## Selecting from crystals of space group R-3m by volume per atom

This example searches 13 crystals of space group R-3m for a volume per atom of 8.280 Å³, within 0.600 Å³. Using VASP 6.6.1 with PBEsol, we calculate the candidates one by one.

The table below gives the known mean atomic mass of each candidate.

\begin{tabular}{lr}
\hline
candidate & mean atomic mass (u) \\
\hline
Al2SbCl & 53 \\
B & 11 \\
Pd3Sn4 & 113 \\
Nb2VB6 & 34 \\
Ta2Nb3C5 & 70 \\
MnNiTe2 & 92 \\
Ga2AsP & 61 \\
GeSb2Se4 & 90 \\
Zn4CdTe4Se & 96 \\
Ge4SnSe3S2 & 71 \\
NaCu3O2 & 41 \\
LiFeSe2 & 55 \\
TbLuTe2 & 147 \\
\hline
\end{tabular}

The choice is guided by earlier results for crystals of space group R-3m. In these, a higher mean atomic mass mostly comes with a larger volume per atom. We begin with Zn4CdTe4Se. Its volume per atom comes out as 22.613 Å³. This is above the target. A lower mean atomic mass should help. B has a mean atomic mass of 11 u, and its result is 7.159 Å³. Below the target: a higher mean atomic mass is needed, and Nb2VB6, at 34 u, gives 8.689 Å³. Since the result lies within the tolerance of the target, this is the crystal we were searching for.